Among 14 crystals that contain caesium, a crystal with a volume per atom of 16.8 Å³, within 1.0 Å³, is sought. Each volume per atom comes from a PBEsol calculation in VASP, done one candidate after another.

Each candidate's mean atomic mass is known beforehand and shown in the table below.

```
candidate           structure  mean atomic mass (u)
Cs2SnI6                 Fm-3m                   127
CsLiBr2                P4/mmm                    75
CsRe2O6                 Fd-3m                    67
CsMnH3       cubic perovskite                    38
CsNa3                  P4/mmm                    50
Cs2YAgCl6              P4/mmm                    68
Cs2VAgO4               Cmc2_1                    61
CsRbZrI3Br3                C2                   103
Cs2LiInBr6             P4/mmm                    87
CsSnI3                   Pnma                   126
Cs2DyCuCl6              Fm-3m                    70
Cs2NaScCl6              Fm-3m                    55
Cs2ZnSeSO6                R3m                    49
Cs4P3Cl3                   Cm                    73
```

Among crystals that contain caesium, a higher mean atomic mass has mostly gone with a larger volume per atom in earlier results. The search uses this as a guide. Cs2VAgO4 is the first candidate. Its volume per atom is 20.1 Å³. CsNa3 follows, as its mean atomic mass of 50 u is lower and the last result was too high. The result is 50.1 Å³. Contrary to the rule of thumb, the value for CsNa3 is further from the target, so more than mean atomic mass matters. The search proceeds. Since the result is too high, CsMnH3 is chosen for its lower mean atomic mass (38 u). It gives 13.9 Å³. From a linear estimate through the last two results, the target lies near a mean atomic mass of 39 u. The closest remaining candidate is Cs2ZnSeSO6, at 49 u, giving 16.8 Å³. With the target of 16.8 Å³ met within the tolerance, this crystal is the one that was looked for.